The volume per atom of Si5Ge (Imm2) should come to 19.7 Å³, within 0.1 Å³. I searched for the pressure that does this, using Tersoff in LAMMPS 22 Jul 2025. We can only run it at 0, 2, 4, 6 and 8 GPa.

The starting point was 2 GPa, which gave 20.0 Å³.

The value is too high. From physics, pressure lowers the volume per atom. So the next run uses 4 GPa. The result is 19.7 Å³.

This lies within the tolerance of the target. The search took two runs.